## Choosing from crystals that contain arsenic by mean nearest-neighbour distance

Which of 11 crystals that contain arsenic has a mean nearest-neighbour distance of 2.38 Å, within 0.01 Å? I calculated the mean nearest-neighbour distance for one candidate at a time, using PBE+D4 in VASP 6.6.1.

The table gives the known mean atomic mass of each candidate.

\begin{tabular}{lr}
\hline
candidate & mean atomic mass (u) \\
\hline
Ga3InAs2P2 (Fmm2) & 67.0 \\
GaIn2As3 (Imm2) & 87.4 \\
AlBAs2 (P-3m1) & 46.9 \\
GaIn3As2P2 (Fmm2) & 78.2 \\
AlGaSbAs (P3m1) & 73.3 \\
In2AsP (P3m1) & 83.9 \\
AlGaIn2As4 (Pmm2) & 78.3 \\
AlAs (zinc blende) & 51.0 \\
Ga2AsP (P3m1) & 61.3 \\
AlGa4SbAs4 (Imm2) & 72.7 \\
AlGa2As3 (Imm2) & 65.2 \\
\hline
\end{tabular}

For crystals that contain arsenic, earlier results show a larger mean nearest-neighbour distance mostly in those with a higher mean atomic mass. The search follows this.

I started with GaIn2As3. Its mean nearest-neighbour distance comes out as 2.52 Å. Too high. I moved to a lower mean atomic mass with AlGaSbAs (73.3 u), which gives 2.51 Å. The result is above the target, so I took Ga2AsP, with a lower mean atomic mass of 61.3 u. It gives 2.38 Å. This crystal is the one being sought, so the search ends after three runs.